### Finding the biaxial strain in the (010) plane that gives ZnSiN2 (Pna2_1) a chosen density

Suppose we want the density of ZnSiN2 (Pna2_1) to be 4.85 g/cm³, within 0.01 g/cm³. At which biaxial strain in the (010) plane does this happen? We find out through calculations with r2SCAN, run in VASP. Only 0, +0.8, +1.6 and +2.4 % are available as settings for the runs, and any answer must be chosen from among them.

To get started, we calculate at +2.4 % and obtain 4.74 g/cm³. Since the result so far is too low and since stretching a crystal usually lowers its density, the sensible next step is +0.8 %. Running it gives 4.85 g/cm³. The result lies within the tolerance, which means the search is finished. Reaching 4.85 g/cm³ took two runs.